Finding the pressure at which Sn (diamond) reaches a target volume per atom

The volume per atom of Sn (diamond) depends on the pressure. Using GFN1-xTB in tblite, we search for the setting that brings it to 31.54 Å³, within 0.10 Å³. Only the settings 0, 2, 4 and 6 GPa can be used in the calculations.

Starting at 0 GPa, the value comes out as 34.43 Å³. Because the current value is too high and pressure lowers the volume per atom, the setting is moved accordingly. The run at 4 GPa gives 32.40 Å³. A linear estimate from the last two runs places the target near 5.7 GPa. We therefore run at 6 GPa, the closest setting available, and obtain 31.60 Å³. The result falls within the tolerance, and the search stops after three runs.